The task here is to pick out, from 10 crystals that contain tellurium, one with a band gap of 1.1 eV to within 0.1 eV. The band gap is calculated one crystal after another, using HSE03 in VASP. All structures come from an earlier relaxation with PBEsol.

The candidates, with their mean atomic mass, which is known already:

```json
[
  {"candidate": "Mg3CdTe2SeS (Pmm2)", "mean atomic mass (u)": 69},
  {"candidate": "MgCd3Te2SeS (Pmm2)", "mean atomic mass (u)": 91},
  {"candidate": "Sb4Te3Se3 (C2/m)", "mean atomic mass (u)": 111},
  {"candidate": "Zn2TeS (P3m1)", "mean atomic mass (u)": 73},
  {"candidate": "Al2Te3 (R3)", "mean atomic mass (u)": 87},
  {"candidate": "Al3GaTe4 (I-42m)", "mean atomic mass (u)": 83},
  {"candidate": "Hg4Te3Se (P-4m2)", "mean atomic mass (u)": 158},
  {"candidate": "CrAgTe2 (P-3m1)", "mean atomic mass (u)": 104},
  {"candidate": "SnPb4TeS4 (R3m)", "mean atomic mass (u)": 120},
  {"candidate": "Zn4HgTe2Se3 (R3m)", "mean atomic mass (u)": 95}
]
```

The choice leans on earlier results for crystals that contain tellurium, where a higher mean atomic mass has mostly meant a smaller band gap.

1. The first run is for Hg4Te3Se: 0.0 eV.
2. The result is below the target, so the next candidate should have a lower mean atomic mass. SnPb4TeS4 has 120 u and comes out at 0.5 eV.
3. A linear estimate from the two most recent results suggests a mean atomic mass of approximately 74 u. The nearest remaining candidate is Zn2TeS, with 73 u, which yields 1.1 eV.

This result fits, so this crystal is the answer and the search ends.